### Biaxial strain in its plane required for a target mean nearest-neighbour distance in LaLuTe6 (single layer)

The question is which biaxial strain in its plane brings the mean nearest-neighbour distance of LaLuTe6 (single layer) to 3.06 Å, with a tolerance of 0.01 Å. It is answered with PBEsol calculations in VASP. Results can be obtained for -2.4, -1.2, 0, +1.2 and +2.4 %, and for no setting in between or beyond.

At 0 %, the first calculation gives 3.10 Å. So far the result is too high. It is known that stretching a crystal usually moves its atoms apart. This points to -2.4 % as the next setting, and it gives 3.05 Å. This run is within the tolerance. No further settings are tried.